Matching a target density of states near the Fermi level across crystals that contain lead

Which of 12 crystals that contain lead reaches a density of states near the Fermi level of 0.58 states/eV per atom, within 0.02 states/eV per atom? We answer this with r2SCAN in VASP, calculating one candidate at a time. We take the crystal structures from relaxations carried out with PBE.

The following table gives the known mean atomic mass for all candidates.

| candidate | structure | mean atomic mass (u) |
|---|---|---|
| Si2Ge3Pb | P3m1 | 80 |
| CaRu2PbO6 | I-42m | 55 |
| InPb2N | P6_3/mmc | 136 |
| SiPb | rock salt | 118 |
| Ge3Pb2C3 | P3m1 | 84 |
| GaPb | R-3m | 138 |
| Li4GaAu2Pb | R3m | 87 |
| Ge3SnPb2 | I-4m2 | 125 |
| La2AlPtPb2 | Imm2 | 152 |
| Na2SnPbO4 | P-6m2 | 54 |
| Sr2Ag2PbAs | P-6m2 | 112 |
| SnPbBiP | R3m | 141 |

In earlier results, crystals that contain lead whose mean atomic mass is higher mostly show a density of states near the Fermi level that is higher. The choice of candidates relies on this.

The search begins with Ge3SnPb2, which gives 0.12 states/eV per atom.

Too low, so we choose La2AlPtPb2, whose mean atomic mass is higher at 152 u. Its result is 0.58 states/eV per atom.

This is the crystal the search looks for, so the search stops.